### The minimum direct gap of crystals that contain germanium: a targeted search

The question addressed here is which of 13 crystals that contain germanium has a minimum direct gap of 5.0 eV, within 0.2 eV. The minimum direct gap is calculated with SCAN in VASP 6.6.1, one candidate at a time. Prior to these calculations, all structures were relaxed with r2SCAN.

The following table gives the mean atomic mass of every candidate, which is known in advance.

| candidate | structure | mean atomic mass (u) |
|---|---|---|
| ZnGeP2 | P-4m2 | 50 |
| SiGeSnS6 | Cc | 46 |
| Sr3HfGeO7 | I4mm | 52 |
| ZrGeO4 | R-3m | 38 |
| Ca2GeO4 | Pbam | 31 |
| SiGePbO6 | P2 | 45 |
| Ge2As2Te4S | Cm | 93 |
| ZrSiGeO6 | P2 | 32 |
| Si4GeSn | P3m1 | 51 |
| Hf3GeO8 | Cmmm | 61 |
| ZrTiGe2O6 | Amm2 | 38 |
| Si7Ge | C2/m | 34 |
| WSiGeO6 | P2 | 42 |

For crystals that contain germanium, earlier results indicate that the minimum direct gap is mostly smaller where the mean atomic mass is higher. The choice of the next candidate follows this.

1. A first calculation for Ge2As2Te4S yields 0.4 eV.
2. The result lies below the target. Moving to a lower mean atomic mass, the next candidate is SiGeSnS6, at 46 u, and it gives 2.3 eV.
3. With the value too low, ZrSiGeO6 is chosen next for its lower mean atomic mass of 32 u. Its result is 5.2 eV.

The search is complete, since this crystal meets the target, 5.0 eV.